We want the strain along [11-20] under uniaxial stress at which ReW3Se8 (P-6m2) has a density of 9.67 g/cm³, give or take 0.01 g/cm³. To find it we run PBE+D3(BJ) calculations with the unnamed code. What we have to work with is a fixed set of settings, namely -1.6, -0.8, 0, +0.8 and +1.6 %.

Our opening run at 0 % yields 9.61 g/cm³.

The value so far is too low, and since stretching a crystal usually lowers its density, the next setting to try is -0.8 %, which gives 9.67 g/cm³.

So we have hit the target of 9.67 g/cm³ within the tolerance, and it took two runs in total.